This section shows how to search a set of 11 sheets that contain lead for an energy above the bulk of 0.436 J/m², within 0.010 J/m². The energy above the bulk of each candidate is calculated in turn with PET-OMat-S+D3(BJ) in UPET. Before we begin, it is helpful to see the mean nearest-neighbour distance of each candidate. The values in the table come from earlier calculations.

```
candidate,form,mean nearest-neighbour distance (Å)
CdPbTe2,2 layers,2.8929
PbI2,3 layers,3.2399
ZnPbTe2,3 layers,2.7581
SnPbI4,single layer,3.2046
CaPb3I8,2 layers,3.1774
MgPb3I8,2 layers,3.1055
SiPbAs2,2 layers,2.4614
TiPbI3Cl3,single layer,2.5962
SiPbN2,single layer,1.8951
Sn3PbO4,2 layers,2.2292
HgPbTe2,2 layers,2.8939
```

It helps to know a trend seen in earlier results for sheets that contain lead: a larger mean nearest-neighbour distance usually comes with a lower energy above the bulk. We rely on this trend when picking candidates. For the first run we choose MgPb3I8, and obtain 0.198 J/m². Since the value is too low, the next candidate should have a smaller mean nearest-neighbour distance. We take SiPbAs2 (2.4614 Å) and find 0.249 J/m². Because this is too low, the next run is for SiPbN2, a crystal with a smaller mean nearest-neighbour distance (1.8951 Å). It yields 0.441 J/m². Since the value lies within the tolerance, this is the crystal we set out to find. In total the search required three runs.